This record addresses the following question: at which biaxial strain in the (0001) plane does the density of ZnO (wurtzite) reach 5.49 g/cm³, within 0.01 g/cm³? The answer is determined by calculations with PET-OMat-S+D3(BJ) in UPET. The search is restricted to the computed settings, namely 0, +0.75, +1.5 and +2.25 %.

At 0 %, the initial calculation yields 5.57 g/cm³. As stretching a crystal usually lowers its density, and the value obtained so far was too high, the search continued with +1.5 %. The result was 5.48 g/cm³. The result is close enough to 5.49 g/cm³, so no further runs are needed. The search took two runs.